# Finding the biaxial strain in the (001) plane that gives Ba3Zr2HfO9 (Cmmm) the right mean nearest-neighbour distance

This search looks for the biaxial strain in the (001) plane that brings the mean nearest-neighbour distance of Ba3Zr2HfO9 (Cmmm) to 2.2599 Å, to within 0.0020 Å, using PET-OMAD-S in UPET. Because runs can only be performed at -3, -1.5, 0, +1.5 and +3 %, the question comes down to choosing among these settings.

Starting at 0 %, the calculation returns 2.2542 Å. It is known that stretching a crystal usually moves its atoms apart. Since the value found so far is too low, the search shifts accordingly to +1.5 %, where the result is 2.2643 Å. Settings 0 % and +1.5 % sit next to each other in the available range, and the target of 2.2599 Å falls between their results. Neither is close enough to count, however. The best that can be offered is +1.5 %, which gives 2.2643 Å, together with a linear estimate of about +0.8 % for where the target would be reached.